Looking among crystals of space group C2/m for a given density

Target: a density of 4.95 g/cm³ (tolerance 0.08 g/cm³) among 9 crystals of space group C2/m. I run PBEsol in VASP on one candidate after another.

I already have the mean atomic mass for each of them:

| candidate | mean atomic mass (u) |
|---|---|
| HfTi2VO8 | 38 |
| Sc2AlIn2N5 | 42 |
| Li5SbO5 | 21 |
| K2LaYTe4 | 102 |
| NbMo3O8 | 42 |
| Cs4NiPdBi4 | 153 |
| NiCu6 | 63 |
| LaSc6AlN8 | 34 |
| CaYbMg4Bi4 | 115 |

My choice follows earlier results for crystals of space group C2/m, in which a higher mean atomic mass mostly came with a higher density.

First candidate: Cs4NiPdBi4. Its density comes out as 6.59 g/cm³. That is above the target. I move to a lower mean atomic mass and take K2LaYTe4 (102 u), which gives 4.71 g/cm³. Linear estimate: a mean atomic mass of about 109 u. Among the remaining crystals CaYbMg4Bi4 comes closest at 115 u. It gives 6.54 g/cm³. No match found. I made three runs in total. The data so far and the search rule suggest the crystal should have a mean atomic mass from 102 u to 115 u, but every candidate left untried falls outside that range. The closest was K2LaYTe4 (4.71 g/cm³).